## Searching crystals of two elements for a target minimum direct gap

We screened 8 crystals of two elements for a minimum direct gap of 2.40 eV, within 0.10 eV, by calculating one candidate at a time with revPBE in PySCF 2.15.1. The calculations were carried out on structures relaxed with r2SCAN.

The previously known mean atomic mass of the candidates is tabulated below.

```
candidate         mean atomic mass (u)
ZnSe (P3m1)                         72
CaO (rock salt)                     28
ZnTe (P3m1)                         96
In3Ru (P4_2/mnm)                   111
MgO (rock salt)                     20
ZnS (P3m1)                          49
ZnO (rock salt)                     41
SiGe (wurtzite)                     50
```

Earlier results for crystals of two elements showed that those with a higher mean atomic mass mostly had a smaller minimum direct gap. This trend guided the choice of candidates.

The calculation for CaO, the first candidate, yielded 4.02 eV. This result was too high, so a crystal with a higher mean atomic mass was taken next: ZnSe, with 72 u, gave 1.42 eV. The last two results, joined by a straight line, pointed to a mean atomic mass of about 55 u. Among those left, SiGe was closest at 50 u, and it gave 0.52 eV. The value for SiGe did not follow the rule of thumb and lay further from the target. The mean atomic mass alone thus did not decide the outcome, and the search proceeded. Since the value fell short of the target, the next candidate was chosen with a lower mean atomic mass. The calculation for ZnO (41 u) yielded 2.34 eV. The result met the target of 2.40 eV within the tolerance, and this crystal was taken as the one sought.